The aim is a minimum direct gap of 2.366 eV for ZnH2O2 (P-3m1), within 0.004 eV, and the number of layers needed for it is determined by calculation (PBE+D3(BJ), the unnamed code). Calculations can be carried out only at the following settings: 1, 2, 3 and 4 layers.

A first run was made at 3 layers, giving 2.393 eV.

The result is too high. Since one run does not show which way to go, a second run was made at 4 layers, giving 2.407 eV.

Since the last step moved away from the target, a run on the other side, at 2 layers, was made and gave 2.368 eV.

The result lies within the tolerance of the target, and no further runs are made. In total, three runs were required.